Results of the density of states near the Fermi level search over crystals that contain ruthenium

Among 8 crystals that contain ruthenium, I looked for one with a density of states near the Fermi level of 0.54 states/eV per atom, within 0.03 states/eV per atom, calculating one at a time with LDA in Elk 10.4.9. Relaxation of the structures was done earlier, with PBEsol. Each candidate's mean atomic mass was known in advance:

```
candidate          mean atomic mass (u)
Ru2SiGe (Pmn2_1)                  75.71
LaRu3Si2 (P6/mmm)                 83.05
RuSi (NiAs type)                  64.58
Al2CoRu (P4/mmm)                  53.49
Ru3Si2 (P-6m2)                    71.88
Al2NiRu (Cmmm)                    53.43
RhRu (CsCl type)                 101.99
PtRu (R-3m)                      148.07
```

To choose, I relied on what earlier results show for crystals that contain ruthenium: where the mean atomic mass is higher, the density of states near the Fermi level is mostly higher too. Starting with LaRu3Si2, I got a density of states near the Fermi level of 0.94 states/eV per atom. With the result too high, RuSi came next because of its lower mean atomic mass (64.58 u). It gave 0.54 states/eV per atom. Since this is within the tolerance, this crystal is the answer, found after two runs.